The task is to find, among 12 crystals of space group Pm-3n, a crystal whose lattice parameter a is 4.7448 Å, allowing a deviation of 0.0200 Å. We calculate the candidates one after another with MS2 in VASP. To guide the search we use the mean atomic mass, which is known for each candidate and shown in the following table.

| candidate | mean atomic mass (u) |
|---|---|
| Nb3Ga | 87 |
| Nb3In | 98 |
| V3Pb | 90 |
| Nb3Sn | 99 |
| V3Sn | 68 |
| Ta3Sn | 165 |
| Ta3Sb | 166 |
| Ta3Ga | 153 |
| V3Si | 45 |
| V3Ga | 56 |
| Ta3Rh | 161 |
| V3Ge | 56 |

Earlier results for crystals of space group Pm-3n show that those with a higher mean atomic mass mostly have a larger lattice parameter a. We use this trend to guide our choice.

A first calculation is made for Nb3In. The result is 5.2830 Å. Since the value is too high, the next candidate should have a lower mean atomic mass. We take V3Si (45 u) and find 4.6807 Å. Because this is too low, the next run is for V3Ga, a crystal with a higher mean atomic mass (56 u). It yields 4.7426 Å. Since the value lies within the tolerance, this is the crystal we set out to find. In total the search required three runs.